### Screening sheets that contain nitrogen for a target band gap

The task is to identify, among 13 sheets that contain nitrogen, a crystal whose band gap equals 4.2 eV within 0.1 eV. Calculations are performed with PBEsol in VASP for one candidate at a time. Values of the mean nearest-neighbour distance from earlier calculations are available for all candidates and are listed below.

```
candidate  mean nearest-neighbour distance (Å)
VSbN2Cl2                                 2.229
AlBN2                                    1.535
BiAsN2F2                                 1.821
Y2CIBrN                                  2.176
Al3BN4                                   1.619
Ga3P2N                                   1.974
Al3P2N                                   1.958
ZrIN                                     2.446
AlB3N4                                   1.497
B3P2N                                    1.592
ZrTiTe2N                                 2.470
Ge2BrN                                   2.161
B2AsN                                    1.596
```

Since earlier results for sheets that contain nitrogen show a smaller band gap mostly accompanying a larger mean nearest-neighbour distance, this relation serves as a guide in the search.

For B3P2N, with which the search opens, the result is 0.8 eV. Since the result lies below the target, we turn to a crystal with a smaller mean nearest-neighbour distance, namely AlB3N4 at 1.497 Å. It gives 4.2 eV. This lies within the tolerance around the target of 4.2 eV, so this crystal is the one sought, found after two runs.